Using VASP with r2SCAN, we search for the shear strain between [001] and [110] that brings the band gap of InP (zinc blende) to 0.86 eV within 0.01 eV. The accessible settings are restricted to 0, +2.25, +4.5 and +6.75 %.

At +2.25 %, the initial calculation yields 0.96 eV.

With the result above the target and only one point available, a run at +4.5 % tests the direction. It returns 0.86 eV. No further adjustment is required, as this result meets the tolerance.